Finding the pressure that gives Zn6Te2Se3S (P3m1) a chosen minimum direct gap

The aim is to find the pressure at which Zn6Te2Se3S (P3m1) has a minimum direct gap of 0.41 eV, within 0.01 eV. Each run is a PBE calculation in Quantum ESPRESSO 7.5. A run can be set up at 0, 1.5, 3 and 4.5 GPa, but not at any other setting.

The first setting is 0 GPa, and it gives 0.33 eV. An end setting was tried first, and the value it gave lies below the target. The remaining candidates are therefore all on one side. 1.5 GPa is next and yields 0.39 eV.

The change was in the right direction but too small. Continuing to 3 GPa gives 0.44 eV. The search ends without a match. Between 1.5 GPa and 3 GPa, two adjacent settings, the result passes 0.41 eV, yet neither lands within the tolerance. 1.5 GPa comes closest, giving 0.39 eV. Interpolating linearly between them gives a setting of about 2.1 GPa.